### Searching films with (11-20) faces for a crystal with a wanted electron affinity

We search 14 films with (11-20) faces for one with an electron affinity of 2.877 eV (to within 0.060 eV), calculating candidates one by one with PBEsol in GPAW with local orbitals. Before the calculations, the structures were relaxed using r2SCAN. Earlier calculations provide the following band gaps for the candidates.

```
candidate          crystal structure             film  band gap (eV)
HgCdTe2(11-20)                  P3m1            6.9 Å          1.445
Ge5C(11-20)                     P3m1            3.8 Å          0.404
Li2HCl(11-20)                   R-3m            8.3 Å          3.462
SiGe(11-20)                 wurtzite  7.8 Å, H-capped          1.732
GeSn2Te2Se(11-20)               P3m1            4.3 Å          0.934
YTeCl(11-20)                  P6_3mc            8.5 Å          1.758
CdS(11-20)                  wurtzite           10.3 Å          1.701
Si2Ge2SnC(11-20)                P3m1            3.8 Å          0.619
Zn2BeS3(11-20)                  P3m1            7.3 Å          2.994
ZnHgTeSe(11-20)                 P3m1            8.6 Å          1.137
Pb3Se2S(11-20)                 P-3m1            8.5 Å          1.114
MgHgSe2(11-20)                   R3m            4.3 Å          2.074
SiGeSn2(11-20)                  P3m1  4.2 Å, H-capped          2.308
SrGaSiH(11-20)                  P3m1            8.3 Å          0.508
```

Earlier results for films with (11-20) faces show that those with a larger band gap mostly have a smaller electron affinity, which guides our choice among them. The first candidate is CdS(11-20), with an electron affinity of 4.424 eV. To bring the value down, the search moves to a larger band gap and takes Li2HCl(11-20) (3.462 eV), which gives 1.526 eV. The last two results point, on a straight line, to a band gap of about 2.641 eV. The nearest remaining crystal is SiGeSn2(11-20), with 2.308 eV, giving 2.889 eV. This is the crystal we were after, which completes the search.